For TiNiSi (Pnma), the biaxial strain in the (100) plane giving a volume per atom of 12.74 Å³ within 0.04 Å³ is located by calculations with PET-MAD-S 1.6 in UPET 0.3.1. Calculations are available only at the following settings: -1.5, 0, +1.5 and +3 %.

Run 1 is made at 0 % and gives 13.01 Å³.

It is known that stretching a crystal usually gives it more volume. As the value was too high, the search moved to −1.5 %, and the result was 12.77 Å³. The deviation from the target is within the tolerance. The search therefore ends.